Which of the 9 crystals that contain germanium has a mean nearest-neighbour distance of 2.58 Å? A result within 0.02 Å is accepted, and the mean nearest-neighbour distance is obtained for each candidate separately from PBEsol calculations in VASP.

The following table gives the known mean atomic mass of every candidate.

| candidate | mean atomic mass (u) |
|---|---|
| SiGe (rock salt) | 50.4 |
| Zr3Hf3AlGe (R-3) | 113.6 |
| LiLaGe (P6_3mc) | 72.8 |
| ZrGe2SnO6 (Fm-3m) | 45.1 |
| Ti2Pt2SiGe (Pmn2_1) | 97.8 |
| Si21Ge2Sn (Cm) | 35.6 |
| ErAl2Ge2 (P-3m1) | 73.3 |
| CoNiSiGe (Pmc2_1) | 54.6 |
| Tl2GeSnCl6 (P4/mmm) | 81.3 |

Among crystals that contain germanium, a higher mean atomic mass has mostly been found to go with a larger mean nearest-neighbour distance. The choice of candidates is guided accordingly. The first candidate is ErAl2Ge2, and its mean nearest-neighbour distance is found to be 2.61 Å. Since the result exceeds the target, the next candidate should have a lower mean atomic mass. LiLaGe is chosen (72.8 u), and 2.80 Å is obtained. For LiLaGe, the value departs from the target instead of approaching it, which shows that the mean atomic mass is not the only factor. The search goes on. As the result is too high, SiGe is taken next, its mean atomic mass of 50.4 u being lower. The calculation gives 2.59 Å. This crystal meets the target within the tolerance, and no further candidates are examined after three runs.